Choosing the pressure that gives LuNbO4 (P-4m2) a target effective hole mass

For LuNbO4 (P-4m2), we look for the pressure at which the effective hole mass comes to 1.28 mₑ, allowing a deviation of 0.01 mₑ. Each run uses PBE in VASP 6.6.1. Calculations are available only at the following settings: 0, 5, 10 and 15 GPa.

The first run, at 0 GPa, gives 1.53 mₑ.

Here the first result is too high, and it came from an extreme setting. That leaves settings on one side only. Taking 10 GPa next, we obtain 1.33 mₑ.

The last step helped but did not go far enough. At 15 GPa the result is 1.28 mₑ.

With this result inside the tolerance, the search ends after three runs.

For reference, all runs from this exercise are collected here in the order they were carried out.

| pressure (GPa) | hole mass (mₑ) |
|---|---|
| 0 | 1.53 |
| 10 | 1.33 |
| 15 | 1.28 |